### Tuning the volume per atom of PdPtSi2 (Pmn2_1) by strain along [100] under uniaxial stress

My aim in this section is to find the strain along [100] under uniaxial stress at which PdPtSi2 (Pmn2_1) attains a volume per atom of 14.790 Å³, to within 0.005 Å³. The calculations were done with PBEsol, using VASP 6.6.1. The available data are limited to the settings 0, +0.8, +1.6 and +2.4 %.

The run at +0.8 %, with which I began, gives 14.745 Å³. The search has so far produced a value that is too low. As stretching a crystal usually gives it more volume, the setting to try next is +1.6 %. Its result is 14.774 Å³. On a linear estimate from the last two runs, the target lies at about +2.04 %. The next run was therefore at +2.4 %, which is as close as the settings allow, and it gives 14.800 Å³. Since the results for +1.6 % and +2.4 % enclose the target of 14.790 Å³ and no setting lies between these two, the search cannot go further, although neither result is within the tolerance. A linear estimate puts the target at about +2.09 %. The best available setting is +2.4 %, with 14.800 Å³.